Using Quantum ESPRESSO 7.5 with PBEsol, runs at several settings were made to find the strain along [0001] under uniaxial stress at which the minimum direct gap of BP (wurtzite) is 2.62 eV, within 0.01 eV. Only the settings -3.6, -2.4, -1.2 and 0 % were available for the runs.

A first run was made at −2.4 % and gave 2.56 eV.

This is too low, and one run alone does not show which way to go, so a second run was made at −1.2 %, which gives 2.62 eV.

This value is sufficiently close to the target, and so no further runs were needed.